**Searching crystals that contain aluminium for a target mean nearest-neighbour distance**

To find a crystal with a mean nearest-neighbour distance of 2.498 Å (tolerance 0.010 Å) among 13 crystals that contain aluminium, we calculated candidates individually with PBE in GPAW 26.7.0. The table below lists the known mean atomic mass of each candidate.

```
candidate             mean atomic mass (u)
AlNiIrRu (R3m)                          95
AlRu2Mo (Heusler)                       81
Al3Ga3Sb4As2 (Pm)                       77
AlPb3 (P-6m2)                          162
Al4Sb2AsP (P3m1)                        57
Al3AsP2 (Pmm2)                          36
Al2CoNi (Heusler)                       43
GaAlSb2 (P3m1)                          85
YAlO3 (C2/m)                            33
HfTa2NbAl2Co6 (P3m1)                    87
Al4NiPd (P4/mmm)                        46
NbV2Al (Ama2)                           55
Al2CuPt (Cm)                            78
```

The choice of the next candidate was based on earlier results for crystals that contain aluminium, in which a higher mean atomic mass mostly accompanies a larger mean nearest-neighbour distance.

With Al3Ga3Sb4As2 as the first candidate, the mean nearest-neighbour distance is 2.588 Å. Being too high, the value calls for a lower mean atomic mass. For Al4Sb2AsP, with 57 u, the result is 2.522 Å. From the last two results, a straight line meets the target at a mean atomic mass of roughly 50 u. Among those left, Al4NiPd is nearest with 46 u, and its result is 2.502 Å. With this result within the tolerance, the crystal meets the target of 2.498 Å, and no further candidates were examined.